### Adjusting the strain along [100] under uniaxial stress to set the density of TaSiGe (Fdd2)

The aim was to find the strain along [100] under uniaxial stress that brings the density of TaSiGe (Fdd2) to 9.954 g/cm³, within a tolerance of 0.005 g/cm³, on the basis of PET-OMat-S calculations carried out in UPET 0.3.1. Runs can be carried out only at 0, +0.5, +1 and +1.5 %, with no intermediate settings.

We began at 0 %, which yields 9.992 g/cm³. So far the value is too high. It is known that stretching a crystal usually lowers its density, and the search therefore continues with +1 %, for which we obtain 9.938 g/cm³. From a straight line through the last two points, the target should lie at roughly +0.70 %. The run at +0.5 %, the nearest setting available, yields 9.965 g/cm³. Neither +0.5 % nor +1 %, which are adjacent among the available settings, brings the result within the tolerance, even though the target of 9.954 g/cm³ lies between their results. The closest is +0.5 %, with 9.965 g/cm³. On a straight line between the two results, the target would be reached at about +0.70 %.